**Choosing the biaxial strain in the (001) plane that gives MgCdS2 (P-4m2) a target volume per atom**

At which biaxial strain in the (001) plane does MgCdS2 (P-4m2) reach a volume per atom of 23.658 Å³, within 0.020 Å³? This is answered with PET-OMAD-S calculations in UPET 0.3.1. Only the settings 0, +1, +2 and +3 % are available for calculation.

The search starts at 0 %, which gives 23.590 Å³. The search has so far given a value that is too low. We used the fact that stretching a crystal usually gives it more volume to choose the next setting. That setting is +2 %. The result is 23.784 Å³. A straight line through the last two runs reaches the target at about +0.7 %. The nearest available setting is +1 %, which gives 23.697 Å³. No available setting meets the target of 23.658 Å³ within the tolerance. The target falls between the results for 0 % and +1 %, which are adjacent settings. Of these two, +1 % comes closest, with 23.697 Å³. Linear interpolation places the target at about +0.6 %.